This memo sets out a search among 10 crystals of 5 elements for a density of states near the Fermi level of 0.13 states/eV per atom within 0.01 states/eV per atom, calculating one candidate at a time with LDA in GPAW. Before these calculations, all structures had been relaxed using r2SCAN.

The mean atomic mass of each candidate is already known and is listed below.

| candidate | structure | mean atomic mass (u) |
|---|---|---|
| Au2HgSnTe2S2 | Fmm2 | 129.07 |
| ZrHfTiRuN4 | P2/m | 59.33 |
| K2HgSnTe2S2 | Fmm2 | 89.60 |
| Na2HgSnTe2S2 | Fmm2 | 85.58 |
| TaNbW2C2N2 | Pmm2 | 86.70 |
| BaSrTiNbO6 | F-43m | 46.17 |
| VW3MoC4N | Cm | 76.05 |
| Zr2HfMoC2N2 | Cm | 63.62 |
| Cu2HgPbSeS3 | Cm | 88.75 |
| BaSrZrNbO6 | F-43m | 50.51 |

Earlier results for crystals of 5 elements show that those with a higher mean atomic mass mostly have a lower density of states near the Fermi level. This guides the choice of candidates. The first candidate is TaNbW2C2N2, with a density of states near the Fermi level of 0.15 states/eV per atom. The value exceeds the target. We therefore moved to K2HgSnTe2S2, whose mean atomic mass is higher at 89.60 u, and obtained 0.13 states/eV per atom. This crystal fits the target, and the search stops here.